## TaNbIn2O8 (P2): band gap controlled by biaxial strain in the (010) plane

We look for the biaxial strain in the (010) plane that brings the band gap of TaNbIn2O8 (P2) to 5.08 eV, within 0.01 eV, using HSE06 calculations in VASP. Before these calculations, each structure was relaxed with r2SCAN. Only the settings -1.5, -0.75, 0, +0.75 and +1.5 % are available for runs.

A first run at 0 % yields 4.98 eV.

Since the value is too low and the direction is not yet known, the next run is at -1.5 %. It gives 5.07 eV. The target 5.08 eV is met within the tolerance, and the search ends.